### CrSi (P2_13): biaxial strain in the (001) plane required for a specified density

The density of CrSi (P2_13) depends on the biaxial strain in the (001) plane, and PET-OMAD-S runs in UPET 0.3.1 are used to find where it reaches 5.47 g/cm³, within 0.01 g/cm³. The set of permitted settings is limited to 0, +1, +2 and +3 %.

Starting at +1 %, the run returns 5.60 g/cm³. The current value is too high. Since stretching a crystal usually lowers its density, the next run uses +2 %, which gives 5.54 g/cm³.

A straight line through the last two runs reaches the target at about +3.2 %. The nearest available setting is +3 %, which gives 5.47 g/cm³. This value is close enough to the target, and the search stops here.